### The mean nearest-neighbour distance of Pd3Pt2IrGe3 (Pm) as a function of biaxial strain in the (010) plane, with a search for a target value

For Pd3Pt2IrGe3 (Pm), I want the biaxial strain in the (010) plane that puts the mean nearest-neighbour distance at 2.46 Å, within 0.01 Å. The runs use PBEsol in VASP. Runs were possible only at -3, -1.5, 0, +1.5 and +3 %, so the answer is limited to these settings.

The run at 0 % comes first and gives 2.48 Å. The value so far is too high. Since stretching a crystal usually moves its atoms apart, I moved to -3 %, which gave 2.44 Å. Drawing a straight line through the last two results, I expect the target at about -1.5 %. At -1.5 %, the nearest setting, I get 2.46 Å. This is within the tolerance, so I stopped after three runs.